The task is to set the thickness of a film with (110) faces so that the mean nearest-neighbour distance of MgZnTe2 (I-42d) is 2.687 Å, give or take 0.002 Å. We use PET-OMat-S calculations in UPET. Only the following settings are possible for the runs: 6.7, 11.1, 15.5 and 20 Å.

The first run is at 11.1 Å. It gives 2.678 Å. The value is too low. With only one run, we do not know which direction helps. We try 20 Å next and get 2.694 Å. The target lies between the results at 11.1 Å and 20 Å. So the next run is at 15.5 Å, between the two. It gives 2.688 Å. The target of 2.687 Å is met at 15.5 Å, with 2.688 Å. In total we made three runs.